# Finding the share of Zn replaced by Mg that gives Zn3HgSe2S2 (Cm) a chosen band gap

For Zn3HgSe2S2 (Cm) I look for the share of Zn replaced by Mg at which the band gap comes to 1.69 eV, within 0.03 eV, using HSE06@PBE calculations in GPAW. I should add that the structures themselves were relaxed earlier with PBE, not with the method used for these values. Keep in mind that the only settings I am able to compute are 0, 33.3, 50, 83.3 and 100 %.

I begin at 50 %, which gives 2.02 eV.

That is too high, and a single run does not tell me which way to go, so I try 0 % next. This gives 1.67 eV. That meets the target 1.69 eV within the tolerance, and I stop.